# Finding the strain along [001] under uniaxial stress that gives Al3Ga3Au2Ir2 (Pm) a target transverse strain

I wanted to find the strain along [001] under uniaxial stress at which the transverse strain of Al3Ga3Au2Ir2 (Pm) reaches -0.238 %, within 0.050 %, using PET-MAD-S 1.6 calculations in UPET. Calculations can be carried out at -1.6, -0.8, +0.8 and +1.6 % and at no other setting.

I began with a run at -0.8 %, which gave 0.237 %.

At this point the result is too high. I know that a crystal that is stretched in one direction usually shrinks across it, so the next setting to try is +0.8 %. It gave -0.225 %. The result lies within the tolerance of the target, so no further runs are needed.